### LiMgIn2 (F-43m): determination of the pressure that yields a specified Fermi velocity

Calculations with PBEsol in Quantum ESPRESSO 7.5 were used to establish at which pressure the Fermi velocity of LiMgIn2 (F-43m) comes to 9.099 ×10⁵ m/s, with a tolerance of 0.020 ×10⁵ m/s. The runs are restricted to the settings 0, 1.5, 3 and 6 GPa.

The first setting tested was 0 GPa, giving 9.337 ×10⁵ m/s. The first run was made at the extreme end of the available settings, and its result was too high. Only settings on one side therefore remain, and 3 GPa was taken next. It gave 9.111 ×10⁵ m/s. This lies within the tolerance, and the search was completed.